### The volume per atom of crystals that contain hafnium and the search for a target value

The search is among 12 crystals that contain hafnium. The target is a volume per atom of 20.957 Å³, within 0.300 Å³. Calculations are made singly, with PBE+D3(BJ) in VASP.

The mean atomic mass of each candidate is available beforehand. It is shown here.

```
candidate          mean atomic mass (u)
HfSeS (P-6m2)                      96.5
ZrHfVTe6 (Cm)                     120.7
ZrHfBr6Cl2 (P1)                    82.0
HfTaSe2S2 (Pm)                     96.9
ZrHf2Se6 (P-31m)                  102.4
ZrHfTe2SeS (P3m1)                 106.0
HfSiGe2O8 (Pmm2)                   40.0
HfSn3Se5S3 (Pm)                    85.5
ZrHf3Se2S6 (Pm)                    81.4
HfVTe4 (P2/m)                     123.3
Hf2MoSnS8 (P3m1)                   69.0
Hf2TaSeS5 (P3m1)                   86.4
```

For crystals that contain hafnium, earlier results indicate that mean atomic mass and volume per atom mostly rise together. The candidates are chosen with this in mind. The first choice is ZrHfVTe6, with a result of 27.058 Å³. This is too high. So a crystal with a lower mean atomic mass is taken next: HfSeS, with 96.5 u. It gives 22.669 Å³. A straight line through the last two results puts the target at a mean atomic mass of about 87.1 u. Of the crystals left, Hf2TaSeS5 comes nearest, with 86.4 u. It gives 20.884 Å³. This crystal is accordingly the one looked for, and no further crystals are examined.